# Screening crystals that contain yttrium by their mean nearest-neighbour distance

The task is to pick, from 13 crystals that contain yttrium, one with a mean nearest-neighbour distance of 2.575 Å, allowing 0.040 Å either way. The mean nearest-neighbour distance of each candidate is calculated with PET-OMat-S in UPET, one at a time. The mean atomic mass is already known for every candidate and is listed in the table below.

| candidate | mean atomic mass (u) |
|---|---|
| LaYGe4 (P6/mmm) | 86 |
| Y2ScInN4 (I4/mmm) | 49 |
| YAlGe (I4_1md) | 63 |
| SrY2Si2 (P4mm) | 64 |
| LiYTe2 (R-3m) | 88 |
| YAl2GaN4 (Cm) | 34 |
| Y2Si2O7 (P2_1/c) | 31 |
| YGa2N3 (C2/c) | 45 |
| LaYGa2O6 (R32) | 46 |
| LuYMgOs (F-43m) | 120 |
| YRu2Ge2 (I4/mmm) | 87 |
| YNbSN2 (P-6m2) | 48 |
| YV3Mn3Ge6 (P6mm) | 65 |

For crystals that contain yttrium, earlier results show that the mean atomic mass and the mean nearest-neighbour distance mostly rise together, so that a higher mean atomic mass goes with a larger mean nearest-neighbour distance. We used this trend to pick the next candidate. The first candidate is Y2Si2O7, and its mean nearest-neighbour distance comes out as 1.755 Å. We need to bring the value up, so the next crystal should have a higher mean atomic mass. We pick LaYGe4 (86 u) and get 2.802 Å. If the result changes linearly with the mean atomic mass through the last two points, the target lies at about 74 u. We therefore take YV3Mn3Ge6, whose mean atomic mass of 65 u is the closest left, and get 2.570 Å. With this result the crystal meets the requirement, and the search stops.